# Screening of crystals of space group P-3m1 with respect to volume per atom

Among 10 crystals of space group P-3m1, the one with a volume per atom of 28.5 Å³, within 0.7 Å³, was sought. The volume per atom was calculated for one candidate at a time at the LDA level with VASP. The candidates are listed below together with their known mean atomic mass.

\begin{tabular}{lr}
\hline
candidate & mean atomic mass (u) \\
\hline
Ba2H3I & 67.4 \\
Be3N2 & 11.0 \\
Mg3Sb2 & 63.3 \\
ScTaN & 80.0 \\
Ge2Sb2Te5 & 114.1 \\
BaMg2Sb2 & 85.9 \\
SrMn2P2 & 51.9 \\
SrAl2Cl2 & 42.5 \\
ZnPb2N2 & 101.6 \\
MnO2 & 29.0 \\
\hline
\end{tabular}

Candidates were selected with the help of earlier results for crystals of space group P-3m1, which show that a higher mean atomic mass mostly coincides with a larger volume per atom.

The calculation for ScTaN, chosen as the first candidate, yielded 13.5 Å³.

As the value was too low, Ge2Sb2Te5 was taken next because of its higher mean atomic mass of 114.1 u. A value of 28.3 Å³ was obtained.

Agreement within the tolerance was thereby obtained, and the search among the crystals was ended after two runs.